### On the biaxial strain in the (001) plane needed for a given volume per atom in RbYTeO (Pmm2)

The question here is the biaxial strain in the (001) plane at which RbYTeO (Pmm2) attains a volume per atom of 34.41 Å³, within 0.02 Å³, and it is answered by calculations with PBE in CP2K 2026.2. Runs could be performed at -2.25, -1.5, -0.75 and 0 % and at no other settings.

A first calculation at 0 % gives 34.47 Å³. Here the value was too high, and stretching a crystal usually gives it more volume. The next setting chosen on that basis was -0.75 %, giving 34.40 Å³.

The result falls within the tolerance, which concluded the search. By interpolation, the value would be exactly 34.41 Å³ at about -0.643 %.